Finding the biaxial strain in the (0001) plane that gives ZnHgSeS (R3m) the right in-plane stress

This search looks for the biaxial strain in the (0001) plane that brings the in-plane stress of ZnHgSeS (R3m) to -0.54 GPa, to within 0.10 GPa, using PET-OMAD-S+D3(BJ) in UPET 0.3.1. Because runs can only be performed at -1, -0.5, +0.5 and +1 %, the question comes down to choosing among these settings.

A first calculation at -1 % yields -1.06 GPa. So far the result is too low. Physics offers a guide here: more stretching needs more tensile stress. Following that hint, the next run uses -0.5 % and yields -0.52 GPa. This is within the tolerance of the target value, so no further runs are needed.